Screening of crystals of space group I4/mmm for a specified net spin moment per atom

Which of 14 crystals of space group I4/mmm comes to a net spin moment per atom of 2.368 μB, within 0.060 μB, was determined through successive PBE calculations in VASP 6.6.1, one candidate per run.

The density of states near the Fermi level of each candidate is known from earlier calculations and is listed in the following table.

| candidate | DOS within 0.2 eV of the Fermi level (states/eV per atom) |
|---|---|
| Tb2BiO2 | 1.7 |
| TiAl2Rh | 0.9 |
| Fe4CoPt3 | 0.8 |
| TlCo2S2 | 0.7 |
| Mn3Sn | 0.6 |
| Ni3Cu | 1.2 |
| TiAl2Ir | 0.8 |
| GdHf2Ge2 | 0.9 |
| Ru2Ge3 | 0.7 |
| TiAl2Co | 0.8 |
| Ni2PdPt | 1.5 |
| CoNi2Cu2 | 1.3 |
| Fe2Pd3 | 1.0 |
| CrHg2O4 | 0.3 |

Earlier results for crystals of space group I4/mmm show that those with a higher density of states near the Fermi level mostly have a larger net spin moment per atom, and this trend guided the choice.

A calculation for TlCo2S2, the first candidate, yields 0.353 μB. The value being too low, the search turns to Tb2BiO2, which has a higher density of states near the Fermi level (1.7 states/eV per atom). Its calculated value is 2.372 μB. This crystal is therefore the one that was sought, and the search ended there.